Aim: find the number of layers at which MoS2 (R3m) has a minimum direct gap of 1.789 eV, within 0.010 eV. The runs use PBE+D3(BJ) in VASP. We can run at 1, 2, 3 and 4 layers and at no other settings.

Starting at 2 layers, the result is 1.704 eV.

That is too low, and one run does not show which way to go, so a second run is made at 1 layer. It gives 1.786 eV. Inside the tolerance, so no further runs are needed. Two runs in all.